# Screening of films with (110) faces that contain phosphorus for a given ionisation energy

Among 15 films with (110) faces that contain phosphorus, a crystal with an ionisation energy of 5.7 eV, within 0.1 eV, is sought. Candidates are calculated one after another with PBE, using VASP 6.6.1.

The following table gives, for each candidate, the mean nearest-neighbour distance taken from earlier calculations.

```
candidate         crystal structure                     film  mean nearest-neighbour distance (Å)
InP(110)                          –   13 Å, P at the surface                               2.5563
Ga3Sb2P(110)                      –   13 Å, P at the surface                               2.5544
Li5Zn7In2P7(110)                  –  14 Å, In at the surface                               2.4928
Ga2SbP(110)                  Pmn2_1                   10.7 Å                               2.4326
AgPS3(110)                     C2/m                    5.7 Å                               2.1195
ZnSiP2(110)                   I-42d                   13.4 Å                               2.2720
ZnGeP2(110)                   I-42d                    7.8 Å                               2.3199
AlP(110)                zinc blende                   17.4 Å                               2.3651
Ga3AsP2(110)                      –  12 Å, As at the surface                               2.3754
In2AsP(110)                   I-42d                    4.3 Å                               2.5492
GaP(110)                zinc blende                   13.6 Å                               2.3659
Al5As3P2(110)                     –   10 Å, P at the surface                               2.4120
In2SbP(110)                       –    9 Å, P at the surface                               2.6744
LiPN2(110)                    I-42d                    8.1 Å                               1.7137
ScPO4(110)                 I4_1/amd                    4.7 Å                               1.6520
```

In earlier results for films with (110) faces that contain phosphorus, the mean nearest-neighbour distances and ionisation energies mostly move in opposite directions: a larger mean nearest-neighbour distance goes with a lower ionisation energy. The search draws on this.

Beginning with InP(110), the calculation yields an ionisation energy of 5.2 eV. Since the value falls short of the target, the next candidate should have a smaller mean nearest-neighbour distance. The calculation for Ga3AsP2(110), whose mean nearest-neighbour distance is 2.3754 Å, gives 5.0 eV. The value for Ga3AsP2(110) lies further from the target than before, although the rule of thumb suggested otherwise. Factors other than the mean nearest-neighbour distance therefore play a role. The search is continued. Because the result lies below the target, the choice falls on a crystal with a smaller mean nearest-neighbour distance, namely AgPS3(110) (2.1195 Å). The calculated value is 5.7 eV. The crystal thus meets the target of 5.7 eV, and the search concludes.